Calculations with mBJ in VASP are used to track down the pressure at which the band gap of K2Te (antifluorite) comes to 4.24 eV, allowing a margin of 0.02 eV. These calculations started from structures already relaxed with r2SCAN. Because runs can only be performed at 0, 1, 2 and 4 GPa, the question comes down to choosing among these settings.

Starting at 0 GPa, the calculation returns 3.95 eV. Since the opening run was already at an extreme setting and fell short, the search could only move in one direction from there. It turned next to 1 GPa, which yields 4.12 eV.

A linear estimate from the last two runs points to roughly 1.7 GPa, so the next run uses the nearest available setting, 2 GPa, and yields 4.23 eV. That falls inside the tolerance, which brings the search to a close.